# Finding the biaxial strain in the (0001) plane at which Ta2GeSnC2 (P3m1) reaches a target volume per atom

We seek the biaxial strain in the (0001) plane at which the volume per atom of Ta2GeSnC2 (P3m1) reaches 16.907 Å³ within 0.020 Å³, using calculations with MACE-MPA-0 in MACE 0.3.16. Calculations are available only at -1, -0.5, 0, +0.5 and +1 %.

Starting at 0 %, the result is 16.828 Å³. +0.5 % is chosen next because the value is too low and stretching a crystal usually gives it more volume. It gives 16.920 Å³.

The target of 16.907 Å³ is thus met within tolerance, after two runs. Between the runs, interpolation gives about +0.429 % for exactly 16.907 Å³.